Our aim was to find a candidate among 13 crystals of space group C2/m that contain carbon with a formation energy within 0.0700 eV/atom of 0.3574 eV/atom. The calculations were done one crystal at a time in VASP 6.6.1 with PBE.

For every candidate the mean atomic mass is already known, and we list it here.

| candidate | mean atomic mass (u) |
|---|---|
| Si4C | 25 |
| Ta5NbC6 | 89 |
| Ge4C | 61 |
| Hf2VC3 | 74 |
| Mo6C5 | 58 |
| Hf5C2N3 | 96 |
| Hf5CN4 | 96 |
| La7Co4C9 | 66 |
| Sm2Fe5Co12C | 65 |
| Y8Fe5C12 | 45 |
| Sm2Fe17C2 | 61 |
| ZrVC2 | 42 |
| Y2Co17C | 60 |

To pick candidates, we used a trend from earlier results for crystals of space group C2/m that contain carbon. There, a higher mean atomic mass mostly comes with a lower formation energy.

For Ta5NbC6, our first candidate, we get a formation energy of -0.6428 eV/atom. This is too low, so next we tried a crystal with a lower mean atomic mass: Mo6C5, whose mean atomic mass is 58 u. It gives -0.0179 eV/atom. Following a straight line through the last two points, the target should be at a mean atomic mass of roughly 39 u. ZrVC2 (42 u) is the closest remaining candidate, and it gives -0.5616 eV/atom. With ZrVC2 the value moved the wrong way, even though the rule of thumb said otherwise. The mean atomic mass alone does not settle it, so we went on. Because the last result is too low, Si4C was taken next, as its mean atomic mass of 25 u is lower, and the calculation gives 0.3517 eV/atom. Since this is within the tolerance of the target, we can stop here.